**Setting the maximum zone-centre phonon frequency without LO shift of ZrTa2C3 (P-3m1) by varying the strain along [0001] under uniaxial stress**

For ZrTa2C3 (P-3m1), the maximum zone-centre phonon frequency without LO shift depends on the strain along [0001] under uniaxial stress. The aim is a maximum zone-centre phonon frequency without LO shift of 661.39 cm⁻¹, within 1.00 cm⁻¹. We calculate it with PET-OMAD-S in UPET. Calculations are available only at the following settings: 0, +0.8, +1.6 and +2.4 %.

We begin at 0 %. The result is 676.59 cm⁻¹. The value from the first run is too high. That run used the outermost setting, so nothing lies further in that direction. We therefore turn to +1.6 %, and obtain 665.04 cm⁻¹.

On a linear estimate, the target lies at about +2.11 %. The nearest setting we can use is +2.4 %. There the value is 658.17 cm⁻¹. The settings +1.6 % and +2.4 % are neighbours, and the target of 661.39 cm⁻¹ lies between their results. Neither result is within the tolerance. The closest is +2.4 %, with 658.17 cm⁻¹. A straight line between the two results reaches the target at about +2.03 %.